**Screening crystals with the Heusler structure by minimum optical phonon frequency**

We search 8 crystals with the Heusler structure for a minimum optical phonon frequency of 164.43 cm⁻¹. The tolerance is 5.00 cm⁻¹. Candidates are calculated one at a time with r2SCAN in VASP.

Earlier calculations give the mean nearest-neighbour distance of each candidate. The table lists these values.

| candidate | mean nearest-neighbour distance (Å) |
|---|---|
| Ba2AuAs | 3.4545 |
| Sr2AuAs | 3.2977 |
| Mg2AuAs | 2.8847 |
| AlGaRu2 | 2.5904 |
| MnAlCo2 | 2.4515 |
| YInAu2 | 3.0109 |
| NbPtRu2 | 2.7010 |
| Ca2AuAs | 3.1306 |

Among crystals with the Heusler structure, a larger mean nearest-neighbour distance mostly goes with a lower minimum optical phonon frequency. Earlier results show this. It guides which candidate to try next.

Starting with NbPtRu2, we obtain 98.37 cm⁻¹.

The result is too low. MnAlCo2 has a smaller mean nearest-neighbour distance, namely 2.4515 Å. It comes out at 246.24 cm⁻¹.

The linear estimate from the last two results is a mean nearest-neighbour distance of about 2.5895 Å. Among the remaining candidates, AlGaRu2 is nearest, with 2.5904 Å. The result is 178.68 cm⁻¹.

The search ends here without a match. From the results so far and the rule that guided the search, the wanted crystal should have a mean nearest-neighbour distance between 2.5904 Å and 2.7010 Å. None of the untried candidates has a mean nearest-neighbour distance in that range. The closest result was that of AlGaRu2, at 178.68 cm⁻¹.